I want to find which of 10 crystals of space group R-3 that contain oxygen has a band gap of 1.7 eV, within 0.1 eV. I calculate the band gap one candidate at a time with PW91 in SIESTA 5.4.2. Before these calculations I relaxed the structures with PBEsol. The mean atomic mass is already known for every candidate and is listed below.

```
candidate	mean atomic mass (u)
TlAgGe2O6	55.4
AlAgGe2O6	37.6
BaNi2P2O8	34.2
BaV2Ni2O8	37.3
BaNi2Sb2O8	48.2
BaZrB2O6	34.6
BaNi2As2O8	41.0
InAgGe2O6	46.4
W3SnO8	66.5
BaNi2N2O8	31.6
```

Earlier results for crystals of space group R-3 that contain oxygen show that those with a higher mean atomic mass mostly have a smaller band gap. I use this to guide the choice.

1. Starting with AlAgGe2O6, I obtain a band gap of 1.9 eV.
2. The result is too high. Next is BaNi2As2O8, whose mean atomic mass is higher at 41.0 u, and it gives 1.7 eV.

The result for BaNi2As2O8 is 1.7 eV, which meets the target. In total I made two runs.